In this section I look for the pressure that brings the lattice parameter a of Ni3Pd (Fm-3m) to 5.71 Å, within 0.01 Å, with calculations done in LAMMPS 22 Jul 2025 at the MEAM level. Only the settings 0, 2.5, 5 and 7.5 GPa were available for the runs.

I started with a run at 5 GPa, which gives 5.73 Å. It is known that pressure usually shortens the lattice parameters. As the current value was too high, this pointed towards 7.5 GPa, and that run returned 5.71 Å. This meets the target: at 7.5 GPa the result is 5.71 Å, after two runs in total.